# Reaching a target lattice parameter c in CdCuPb2O4 (P4/mmm) by varying the pressure

The question: at which pressure does the lattice parameter c of CdCuPb2O4 (P4/mmm) reach 8.815 Å, within 0.020 Å? Calculations with PBE in the unnamed plane-wave code answer it. Runs are available only at 0, 1.5, 3 and 6 GPa.

The first run, at 0 GPa, gives 9.244 Å. So far the value is too high. We know that pressure usually shortens the lattice parameters. The search therefore moves to 3 GPa. The result is 9.023 Å. A straight line through the last two runs reaches the target at about 5.8 GPa. The nearest available setting is 6 GPa. It gives 8.820 Å. The result is close enough to 8.815 Å. The search is complete after three runs.